We look for the strain along [0001] under uniaxial stress that brings the mean nearest-neighbour distance of InAs (wurtzite) to 2.6447 Å. A deviation of 0.0005 Å is allowed. The method is r2SCAN, in VASP 6.6.1. Runs are possible only at 0, +1, +2 and +3 %.

The calculation at 0 % comes first. It gives 2.6431 Å. The value so far is too low. We know that stretching a crystal usually moves its atoms apart. So the next setting is +2 %. It gives 2.6491 Å.

The last two runs give a straight line. It reaches the target at about +0.5 %. We run at +1 %, the nearest setting, and get 2.6457 Å. No setting meets the target. The settings 0 % and +1 % are neighbours, and 2.6447 Å lies between their results. Neither is close enough. The nearest is +1 %, which gives 2.6457 Å. Linear interpolation puts the target at about +0.6 %.